## Finding the biaxial strain in the (001) plane that gives Mg2SiO4 (spinel) the wanted volume per atom

We want to know at what biaxial strain in the (001) plane the volume per atom of Mg2SiO4 (spinel) comes to 9.34 Å³, give or take 0.02 Å³. To find out, we run PBEsol in VASP. The settings we are able to run are -3, -2, -1 and 0 %, and no others.

The first setting is 0 %, which gives 9.41 Å³.

The result so far is too high. Since stretching a crystal usually gives it more volume, the next run uses -1 %, which gives 9.29 Å³.

Between -1 % and 0 % there is no further setting to try, and neither of them lands within the tolerance of the target. Of the two, -1 % comes closest with 9.29 Å³. If we draw a straight line between the results, 9.34 Å³ is reached at about -0.6 %.